ZnTe (zinc blende): search over biaxial strain in the (110) plane for a target minimum direct gap

Aim of this series: the biaxial strain in the (110) plane giving ZnTe (zinc blende) a minimum direct gap of 1.83 eV within 0.01 eV, found from runs with GLLB-SC in GPAW 26.7.0. Geometry: relaxed with PBEsol prior to the calculations recorded here. The runs were limited to 0, +0.5, +1 and +1.5 %. No other settings were possible.

The first run, at 0 %, gave 2.10 eV.

The first run had used a setting at one end of the range, and its result was too high. Only settings on one side were left, so +0.5 % came next. It gave 2.01 eV.

The last two results, joined by a straight line, put the target near +1.50 %. The next run was at +1.5 %, the closest available, and gave 1.83 eV.

This result was close enough to the target of 1.83 eV, within the tolerance, and the search was finished.